To find a crystal among 16 crystals that contain sulfur with a density of 2.28 g/cm³ (within 0.20 g/cm³), I calculated candidates one at a time using PBE0 in the unnamed code.

The table lists the known mean atomic mass for each candidate.

| candidate | structure | mean atomic mass (u) |
|---|---|---|
| PbS | WC type | 119.63 |
| HgS | zinc blende | 116.33 |
| MgS | zinc blende | 28.18 |
| Na2S | antifluorite | 26.01 |
| K2S | antifluorite | 36.75 |
| CdS | zinc blende | 72.23 |
| CdS | wurtzite | 72.23 |
| ZnS | zinc blende | 48.72 |
| CdS | rock salt | 72.23 |
| ZrS2 | CdI2 type | 51.78 |
| PbS | rock salt | 119.63 |
| SiS2 | I-42d | 30.74 |
| MgS | wurtzite | 28.18 |
| Mg2SO | P3m1 | 24.17 |
| TiS2 | CdI2 type | 37.33 |
| GeS2 | P4_2/nmc | 45.58 |

Among crystals that contain sulfur, a higher mean atomic mass mostly goes with a higher density, at least in earlier results. That is a useful guide here.

The first candidate is MgS (zinc blende), and its density comes out as 2.06 g/cm³.

Too low. Moving to a higher mean atomic mass, the next candidate is SiS2 at 30.74 u, giving 2.29 g/cm³.

Close enough: this is the crystal that was wanted.